## Selection of a crystal with a prescribed minimum direct gap from crystals that contain lithium

The aim is to identify, among 11 crystals that contain lithium, a crystal whose minimum direct gap is 7.5 eV to within 0.2 eV. Candidates are calculated one after another with HSE06 using VASP. Prior to these calculations, all structures had been relaxed using PBEsol. Listed below is the mean atomic mass of each candidate, which is known beforehand.

```
candidate        structure  mean atomic mass (u)
Li8SnO6                R-3                  18.0
LiAsSe2               C2/m                  60.0
LiNbO3                 R3c                  29.6
LiAlCo4Se8           F-43m                  64.4
KNaLi2Te2             Pmma                  55.2
LiCu3O2               R-3m                  38.3
Na2Li3F5            I4/mmm                  16.2
LiGaC         half-Heusler                  29.6
K2Li8NbSbO10            P1                  23.1
Li2WPbO6              P4/m                  50.1
SrLi3GaTe4           P-43m                  76.5
```

The search draws on a tendency seen in earlier results for crystals that contain lithium, where those with a higher mean atomic mass mostly have a smaller minimum direct gap.

The first calculation, for LiCu3O2, yields 2.7 eV. Since the result is below target, Na2Li3F5 is chosen for its lower mean atomic mass of 16.2 u. It gives 9.2 eV. A linear estimate from the last two results places the target near a mean atomic mass of 22.0 u. The closest remaining candidate is K2Li8NbSbO10, at 23.1 u, which yields 5.4 eV. On a straight line through the last two points, the target corresponds to a mean atomic mass of approximately 19.3 u. The nearest remaining crystal, Li8SnO6 (18.0 u), gives 5.9 eV. The search closes here without a result. According to the results collected and the rule used to guide the search, a crystal meeting the aim would have a mean atomic mass from 16.2 u to 18.0 u, and no untried candidate lies in this range. The closest approach, 5.9 eV, belongs to Li8SnO6.